## Which biaxial strain in the (0001) plane gives ScZn2Al3O8 (R-3m) the mean nearest-neighbour distance we want

Goal: find the biaxial strain in the (0001) plane at which the mean nearest-neighbour distance of ScZn2Al3O8 (R-3m) is 1.9573 Å, give or take 0.0010 Å. The calculations are done with WC in SIESTA. The available settings are -0.8, 0, +0.8 and +1.6 %, and no others can be run.

Our first run is at +0.8 %, with a result of 1.9503 Å. So far the result is too low. The physics helps here: stretching a crystal usually moves its atoms apart. Following that, we go to +1.6 %, which gives 1.9578 Å.

This is close enough to the target of 1.9573 Å, which ends the search after two runs. Interpolating between the runs, we would expect exactly 1.9573 Å at about +1.547 %.